At which biaxial strain in the (001) plane does the mean nearest-neighbour distance of AlGa2As2P (Pm) come to 2.4197 Å, within 0.0020 Å? Calculations with PBEsol in VASP are used to answer this. Results can be obtained for -2, -1, 0, +1 and +2 %, and for no setting in between or beyond.

The initial run is at -2 %. It gives 2.3826 Å. The value so far is too low. Since stretching a crystal usually moves its atoms apart, the next setting is 0 %, which gives 2.4034 Å. Fitting a straight line to the last two results puts the target near +1.6 %. The run is made at +2 %, the nearest available setting, giving 2.4210 Å. This run is within the tolerance. No further settings are tried.